We want to find the biaxial strain in the (0001) plane at which Hg2TeS (P3m1) has a density of 7.503 g/cm³, to within 0.020 g/cm³. The calculations are done with PET-MAD-S 1.6 in UPET. Each run must use one of the settings -2, -1, 0, +1 and +2 %. Other settings are not available.

At +2 %, the first calculation gives 7.410 g/cm³. Known from physics: stretching a crystal usually lowers its density. With the current value too low, the search moves to 0 % and obtains 7.587 g/cm³. Drawing a straight line through the last two results, we expect the target near +0.9 %. The closest setting we can use is +1 %. It gives 7.497 g/cm³. Since this value is within the tolerance, we stop here, after three runs.

The table that follows records each run in turn, in the order of execution.

<table>
<tr><th>strain (%)</th><th>density (g/cm³)</th></tr>
<tr><td>2</td><td>7.410</td></tr>
<tr><td>0</td><td>7.587</td></tr>
<tr><td>1</td><td>7.497</td></tr>
</table>